Finding the share of Hf replaced by Sc that gives HfN (rock salt) a chosen bulk modulus

This section determines the share of Hf replaced by Sc that brings the bulk modulus of HfN (rock salt) to 240.42 GPa within 4.00 GPa. The calculations use PET-OMAD-S in UPET 0.3.1. The calculations cover only the settings 0, 25, 50, 75 and 100 %.

The search opens with a run at 0 %. It yields 263.68 GPa. With the first run at the outermost setting and its value too high, all remaining settings lie on a single side. The calculation therefore continues with 25 %, which yields 242.17 GPa. The value falls within the tolerance, which concludes the search.